Using PBE in Quantum ESPRESSO, runs at several settings of the share of I replaced by H are made until the Debye temperature of NaI (rock salt) lies within 40.0 K of 383.9 K. The available settings are limited to 0, 25, 75 and 100 %.

The search begins at 0 %, with a result of 154.7 K. With the extreme setting already giving too low a value, only settings in one direction are left to test. Next is 75 %, with a result of 280.4 K. The target is not yet reached in this direction. At 100 %, further on, the value is 501.9 K. The results for 75 % and 100 %, two neighbouring settings, lie on either side of 383.9 K and both miss the tolerance. The best available setting is 75 %, giving 280.4 K. By linear interpolation, the target corresponds to approximately 87 %.